Progress on a search of crystals that contain indium by minimum optical phonon frequency

Among 13 crystals that contain indium, we want one with a minimum optical phonon frequency of 106.6 cm⁻¹, accepting a deviation of up to 2.0 cm⁻¹. The candidates are run one by one with SevenNet-0 in SevenNet.

The table below lists the bulk modulus of each candidate, taken from earlier calculations.

| candidate | structure | bulk modulus (GPa) |
|---|---|---|
| GaIn6N7 | R3m | 117.66 |
| AlIn4BiP4 | Cm | 49.20 |
| In3SbAsP | P3m1 | 39.47 |
| In2CuSnO6 | P-6m2 | 132.71 |
| ScInN2 | P4/nmm | 180.42 |
| GaIn4Bi3As2 | I-4m2 | 36.57 |
| AlGaInAs3 | Cm | 53.32 |
| GaIn2As2P | I-4m2 | 52.44 |
| InAgIr4O8 | F-43m | 110.64 |
| Ga3In3SbAs5 | Pm | 45.16 |
| InAg3O2 | R-3m | 55.42 |
| GaIn2BAs4 | Pm | 54.15 |
| YIn7N8 | Cmmm | 154.58 |

We let earlier results guide the search. For crystals that contain indium, those with a higher bulk modulus have mostly shown a higher minimum optical phonon frequency.

Our first calculation was for InAgIr4O8. Its minimum optical phonon frequency is 34.3 cm⁻¹. This falls short of the target. A candidate with a higher bulk modulus is needed, and ScInN2, with a bulk modulus of 180.42 GPa, gives 107.0 cm⁻¹. The result lies close enough to 106.6 cm⁻¹, which makes this crystal the one we wanted. The search ended after two runs.